Target: formation energy of -0.157 eV/atom, tolerance 0.030 eV/atom, among 13 crystals of space group Cm. Formation energy is computed per candidate, using PBE+D3(BJ) in Quantum ESPRESSO.

Candidates with their known mean atomic mass:

```json
[
  {"candidate": "BiSb2AsTe4S2", "mean atomic mass (u)": 110.2},
  {"candidate": "SnSeS", "mean atomic mass (u)": 76.6},
  {"candidate": "GaIn3Se3S", "mean atomic mass (u)": 85.4},
  {"candidate": "In2SeS", "mean atomic mass (u)": 85.2},
  {"candidate": "AlAgBr2Cl2", "mean atomic mass (u)": 60.9},
  {"candidate": "CuBrCl", "mean atomic mass (u)": 59.6},
  {"candidate": "AlAuBr2Cl2", "mean atomic mass (u)": 75.8},
  {"candidate": "Al2GaBN4", "mean atomic mass (u)": 23.8},
  {"candidate": "Bi3SbTe6", "mean atomic mass (u)": 151.4},
  {"candidate": "GeSnBiSb3Te8", "mean atomic mass (u)": 127.6},
  {"candidate": "Bi2Sb2TeSe3S2", "mean atomic mass (u)": 109.0},
  {"candidate": "In2TeSe", "mean atomic mass (u)": 109.1},
  {"candidate": "BiSb3Te4Se2", "mean atomic mass (u)": 124.3}
]
```

Earlier results on crystals of space group Cm show a trend: where mean atomic mass is higher, formation energy is mostly higher. Candidates are chosen with this in mind. Starting with AlAgBr2Cl2, the formation energy comes out as -1.099 eV/atom. The result is below target, so GeSnBiSb3Te8, with a higher mean atomic mass of 127.6 u, is next. It gives -0.157 eV/atom. Match found after two runs: this is the crystal that was sought.